### Finding a crystal with a given minimum optical phonon frequency among crystals of space group P4/mmm

The task is to find, among 9 crystals of space group P4/mmm, one whose minimum optical phonon frequency equals 79 cm⁻¹ within 6 cm⁻¹. Calculations with PBEsol in the unnamed plane-wave code are done one candidate at a time. The bulk modulus of each candidate is known from earlier calculations. The values are listed below.

| candidate | bulk modulus (GPa) |
|---|---|
| HfZn2Ge | 116.20 |
| ZrTaCN | 297.02 |
| Sc2ZnGa | 85.74 |
| InCuAu2 | 138.40 |
| TiVB2 | 214.12 |
| HfVB2 | 198.62 |
| Ba2ZrNbO6 | 173.59 |
| ZrVB2 | 191.40 |
| NbVMo2 | 234.72 |

We draw on earlier results for crystals of space group P4/mmm. In these, a higher bulk modulus usually comes with a higher minimum optical phonon frequency. The search is guided accordingly.

1. The starting candidate is NbVMo2. The value obtained is 193 cm⁻¹.
2. This is too high. The next candidate should have a lower bulk modulus. We take InCuAu2, with a bulk modulus of 138.40 GPa. It gives 50 cm⁻¹.
3. On a linear estimate, the target corresponds to a bulk modulus of about 157.93 GPa. The nearest remaining candidate is Ba2ZrNbO6, with a bulk modulus of 173.59 GPa. It yields 82 cm⁻¹.

This is the crystal we were looking for.